## Adjusting biaxial strain in the (001) plane to reach a chosen volume per atom in Ag3Ir3W4Mo2 (Pm)

Goal: a volume per atom of 14.81 Å³ (tolerance 0.02 Å³) for Ag3Ir3W4Mo2 (Pm), by adjusting the biaxial strain in the (001) plane. Method: PET-OMAD-S in UPET. I can only run calculations at the following settings: -3, -2, -1 and 0 %.

At 0 %, the first result was 15.14 Å³. The last value was too high. Because stretching a crystal usually gives it more volume, I chose -2 % for the next run, and it gave 14.87 Å³. I continued in the same direction to -3 %, since the previous step had not gone far enough. It gave 14.80 Å³. The result lies within the tolerance of the target, so no further runs are needed. Interpolating between the runs, exactly 14.81 Å³ would be reached at about -2.86 %.